Which of 11 crystals of space group C2 that contain nitrogen has a minimum direct gap of 2.203 eV, within 0.040 eV? The minimum direct gap is calculated for one candidate at a time with PBEsol in VASP.

Below is the mean nearest-neighbour distance for every candidate. These values were calculated earlier.

| candidate | mean nearest-neighbour distance (Å) |
|---|---|
| Y4N3F3 | 2.240 |
| GaAlN2 | 1.895 |
| YSc2Ga3N6 | 2.125 |
| YSc2In3N6 | 2.271 |
| YSc2B3N6 | 1.545 |
| YSc2Al3N6 | 2.076 |
| Si3Ge2SnN8 | 1.772 |
| Y2ScIn3N6 | 2.302 |
| HfSi3Ge2N8 | 1.769 |
| TaNb3N4 | 2.210 |
| NaLi3H8N4 | 1.311 |

For crystals of space group C2 that contain nitrogen, the minimum direct gap mostly falls as the mean nearest-neighbour distance rises. Earlier results show this. The choice of the next candidate follows it.

The first candidate is Y4N3F3. Its minimum direct gap comes out at 1.873 eV. Below the target. The search turns to YSc2Ga3N6, whose mean nearest-neighbour distance is 2.125 Å, a smaller value. Its result is 1.717 eV. YSc2Ga3N6 did not behave as the rule of thumb expects. Its result went further from the target. So the mean nearest-neighbour distance alone does not decide. Since the value is too low, the next candidate should have a smaller mean nearest-neighbour distance. We take GaAlN2 (1.895 Å) and find 2.182 eV. The crystal meets the target. No further candidates are needed.